This page tracks a search among 11 crystals of space group Cmmm. The goal is a Young's modulus of 110.0 GPa, give or take 10.0 GPa. Candidates are calculated one by one with PBE in the unnamed code. The volume per atom of every candidate is already known from earlier calculations. Here they are.

```
candidate	volume per atom (Å³)
TaW	17.024
W3MoSi8	13.651
WMoSi4	13.628
Ge3PbO8	10.905
Ti4Ta2NbVSi8	14.960
HfWO4	12.215
La2AlGa3Ni2	20.105
TiSi2SnO8	9.768
NaLaZr2O6	13.857
Li7Ge2	15.153
CsRb3K2Br6	36.727
```

For crystals of space group Cmmm, earlier results link volume per atom and Young's modulus. As the volume per atom rises, the Young's modulus usually falls. The choice follows that link.

1. We start with Ge3PbO8. The result is 221.2 GPa.
2. Above target. The next choice is TaW, with a larger volume per atom of 17.024 Å³. Its result is 199.3 GPa.
3. Too high. We move to a larger volume per atom and try La2AlGa3Ni2 (20.105 Å³). The result is 111.3 GPa.

This crystal matches the target within the tolerance. The search is done.